### A search through crystals of two elements for a given longitudinal speed of sound

The task is to find a crystal among 14 crystals of two elements whose longitudinal speed of sound is 3.31 km/s. A deviation of 0.20 km/s is allowed. We calculate one candidate after another with SevenNet-0+D3(BJ) in SevenNet. Earlier calculations give the mean nearest-neighbour distance of every candidate. These values are listed below.

| candidate | structure | mean nearest-neighbour distance (Å) |
|---|---|---|
| ZnO | rock salt | 2.151 |
| AlN | wurtzite | 1.888 |
| TiO2 | I4_1/amd | 1.941 |
| KCl | rock salt | 3.134 |
| CdTe | wurtzite | 2.826 |
| ZnO | wurtzite | 1.989 |
| GaN | wurtzite | 1.953 |
| ZnO | P4_2/mnm | 1.957 |
| ZnSe | zinc blende | 2.453 |
| HgS | zinc blende | 2.566 |
| HgTe | zinc blende | 2.840 |
| Sn3N4 | P6_3/m | 2.045 |
| CdS | wurtzite | 2.542 |
| HgSe | zinc blende | 2.679 |

The choice is guided by earlier results for crystals of two elements. In those, the mean nearest-neighbour distance and the longitudinal speed of sound mostly move in opposite directions. A larger mean nearest-neighbour distance therefore points to a lower longitudinal speed of sound.

1. The first calculation is for CdS. It gives 4.02 km/s.
2. This is too high. So we pick a crystal with a larger mean nearest-neighbour distance: HgSe, with 2.679 Å. It gives 2.73 km/s.
3. Draw a straight line through the last two points. It meets the target at a mean nearest-neighbour distance of about 2.617 Å. We take HgS, with 2.566 Å, which gives 2.91 km/s.

The search ends here without a match. Based on the results so far and the rule that guided the search, the wanted crystal should have a mean nearest-neighbour distance between 2.542 Å and 2.566 Å. None of the untried candidates has a mean nearest-neighbour distance in that range. The closest result was that of HgS, with 2.91 km/s. The search took three runs in total.